**Finding the strain along [010] under uniaxial stress that gives SiGe5Sn4 (Imm2) a chosen volume per atom**

We look for the strain along [010] under uniaxial stress at which the volume per atom of SiGe5Sn4 (Imm2) reaches 28.177 Å³ within 0.030 Å³, and answer this with PBE calculations in the unnamed code. The available settings are -1.5, 0, +1.5 and +3 %, and no others.

The search begins at 0 %, where the result is 28.366 Å³.

So far the result is too high, and stretching a crystal usually gives it more volume. The search therefore continues with -1.5 % and obtains 28.156 Å³.

The result meets the target within the tolerance, and the search stops after two runs.